This section looks for a minimum direct gap of 2.24 eV, within 0.06 eV, among 14 crystals that contain gallium. We compute the minimum direct gap of each candidate separately, with optB88-vdW in CP2K. All structures were first relaxed with PBE. The calculations here used those structures.

The table below gives the known mean atomic mass of each candidate.

```
candidate   structure  mean atomic mass (u)
YSc2Ga2N5        R-3m                 38.83
YScGaN3          C2/c                 40.93
Sc2Ga2InN5       R-3m                 41.42
Al2GaBN4           Pm                 23.82
GaInP2         Pmn2_1                 61.62
VGaC2          P6_3mc                 36.17
Al4GaSbAs4        R3m                 59.91
Sc2AlGaN4        Pmm2                 30.33
GaInO3            R32                 46.51
Y2AlGaN4         Pmm2                 41.32
ScAlGaN3         C2/c                 30.61
K3GaP2           C2/c                 41.49
GaInBN3          P3m1                 39.56
Al2Ga3InN6         Cm                 38.50
```

For crystals that contain gallium, a higher mean atomic mass mostly goes with a smaller minimum direct gap. The search uses this trend to pick candidates. YScGaN3 is calculated first. It gives 0.96 eV. Too low. The next candidate should have a lower mean atomic mass. Al2GaBN4, at 23.82 u, gives 3.67 eV. A straight line through the last two results puts the target at a mean atomic mass of about 32.85 u. Of the crystals left, ScAlGaN3 comes nearest, with 30.61 u. It gives 2.27 eV. This is the crystal that was sought.